Among 12 crystals that contain strontium, one with a formation energy of -2.38 eV/atom within 0.10 eV/atom is searched for. Each candidate is calculated in turn with PBE using the unnamed plane-wave code.

The table below lists the volume per atom of every candidate, as obtained in earlier calculations.

| candidate | volume per atom (Å³) |
|---|---|
| BaSrTiRuO6 (P4/nmm) | 12.6 |
| Sr4Sn2BiSbP4 (I4mm) | 29.5 |
| Sr2NbSbO6 (P4/mmm) | 14.7 |
| SrCaNb2O6 (Pmm2) | 13.3 |
| SrSi2 (P4_132) | 23.5 |
| Sr2ZrTiO6 (P4mm) | 13.5 |
| NaSrInHg (P4/nmm) | 30.2 |
| BaSrTi2O6 (P4/mmm) | 12.6 |
| SrWO4 (I4_1/amd) | 17.4 |
| BaSrO4 (P4/mmm) | 15.8 |
| SrZrO3 (Imma) | 14.2 |
| BaSrHfRuO6 (F-43m) | 13.6 |

Among crystals that contain strontium, a larger volume per atom has mostly been found together with a higher formation energy in earlier calculations, and the search is guided accordingly.

The search starts with BaSrO4, for which -1.85 eV/atom is obtained.

Since the value is too high, BaSrTi2O6 is calculated next for its smaller volume per atom of 12.6 Å³. The result is -3.12 eV/atom.

The linear estimate based on the last two results is a volume per atom of 14.5 Å³. Sr2NbSbO6, with 14.7 Å³, is the closest candidate left, and -2.33 eV/atom is obtained.

The search among the crystals ends here, since this one fulfils the condition.